To find a crystal with an effective electron mass of 1.550 mₑ (within 0.040 mₑ) among 11 crystals of three elements, I ran PBE calculations in Quantum ESPRESSO 7.5, one candidate after another. The candidates' minimum direct gaps, from calculations done earlier, are set out in this table:

\begin{tabular}{lr}
\hline
candidate & minimum direct gap (eV) \\
\hline
HfMoO5 (Pmn2\_1) & 0.8 \\
SiSnC2 (P3m1) & 1.9 \\
AuBS2 (I-42d) & 1.5 \\
K2PtCl4 (P4/mmm) & 1.8 \\
LaAsO4 (Cmc2\_1) & 2.5 \\
AlGaS3 (R-3) & 1.5 \\
SiGe5N8 (R-3m) & 2.1 \\
YIn4N5 (I4/m) & 0.7 \\
K2CuAs (Cmcm) & 1.2 \\
CuScO2 (R-3m) & 2.2 \\
ScBO3 (R-3c) & 4.2 \\
\hline
\end{tabular}

For crystals of three elements, previous results suggest that where the minimum direct gap is larger, the effective electron mass is mostly larger too. I let that guide the search. For HfMoO5, the first candidate, the effective electron mass came out as 1.109 mₑ. Being below the target, this pointed towards a larger minimum direct gap, so I took K2PtCl4 next, with a minimum direct gap of 1.8 eV, and got 0.954 mₑ. The result for K2PtCl4 moved away from the target, against the rule of thumb, so the minimum direct gap is clearly not all that counts. With the result too low, I turned to LaAsO4, which has a larger minimum direct gap (2.5 eV), and obtained 0.653 mₑ. LaAsO4 went the wrong way, contrary to the rule of thumb, which shows that the minimum direct gap is not the whole story. Since the result is below the target, I picked ScBO3, whose minimum direct gap is larger, at 4.2 eV. It came out at 1.558 mₑ. This crystal fits the target, so no further candidates needed checking.